This search goes through 10 crystals with the rock-salt structure that contain nitrogen to find one with a Debye temperature of 516 K within 20 K. Candidates are calculated one by one using PBEsol in the unnamed plane-wave code.

For each candidate, the mean nearest-neighbour distance is known from previous calculations:

```
candidate,mean nearest-neighbour distance (Å)
GaN,2.1098
ThN,2.5623
PaN,2.4528
ScN,2.2331
InN,2.3239
CrN,2.0249
AlN,2.0226
LaN,2.6260
HfN,2.2508
VN,2.0366
```

We can use a trend from earlier results here. For crystals with the rock-salt structure that contain nitrogen, those with a larger mean nearest-neighbour distance mostly have a lower Debye temperature.

First we calculate VN and get 861 K. Since the result is too high, the next candidate should have a larger mean nearest-neighbour distance. We take InN (2.3239 Å) and get 499 K. This is the crystal we were looking for, so the search stops here.